At which biaxial strain in the (100) plane does MnFeGe4 (I422) attain a mean nearest-neighbour distance of 2.5375 Å within 0.0030 Å? I address this question with SevenNet-l3i5 in SevenNet. For this question I was limited to -2, -1, 0, +1 and +2 %.

My first run, at +1 %, gives 2.5464 Å. At this point my result was too high. It is known that stretching a crystal usually moves its atoms apart, so the next setting I chose was −1 %, and it yielded 2.5290 Å.

The last two runs, joined by a straight line, put the target at roughly 0.0 %. At 0 %, the nearest available setting, I find 2.5437 Å. I end this search without a suitable setting. The target of 2.5375 Å falls between the results of the neighbouring settings −1 % and 0 %, and both lie outside the tolerance. The better of them is 0 %, giving 2.5437 Å. A straight-line estimate between them puts the target near −0.4 %.

For completeness, I list every run in the sequence in which it was carried out.

| strain (%) | mean nearest-neighbour distance (Å) |
|---|---|
| 1 | 2.5464 |
| −1 | 2.5290 |
| 0 | 2.5437 |